For NaLiBrCl (R3m), where does the mean nearest-neighbour distance hit 2.706 Å, to within 0.002 Å, as we vary the pressure? We find out with LAK in VASP. Keep in mind, though, that runs are possible at 0, 0.5, 1 and 1.5 GPa and nowhere in between.

The first run is at 1.5 GPa, and it comes out at 2.682 Å.

What we have so far is too low. Physics helps here: pressure usually brings the atoms closer together. Following that, the next setting is 1 GPa, and it gives 2.695 Å.

Drawing a straight line through the last two points puts the target near 0.58 GPa, so we go to 0.5 GPa, the closest available setting, and get 2.706 Å.

This lands close enough to 2.706 Å, so we are done after three runs.